For Zr3NbN4 (Cmmm), the shear strain between [001] and [100] giving a mean nearest-neighbour distance of 2.1962 Å, to within 0.0040 Å, was sought through a series of calculations with PBE in VASP 6.6.1. Only the settings 0, +2.25, +4.5 and +6.75 % were open to calculation.

A first calculation at 0 % yielded 2.2713 Å.
At the outermost setting, the first run had returned a value above the target. The search continued on the one remaining side with +4.5 %, which gave 2.2223 Å.
A linear estimate from the last two runs gave about +6.9 %, and the calculation was therefore made at +6.75 %, the nearest setting, yielding 2.1963 Å.
This lay within the tolerance, and no further settings were tried.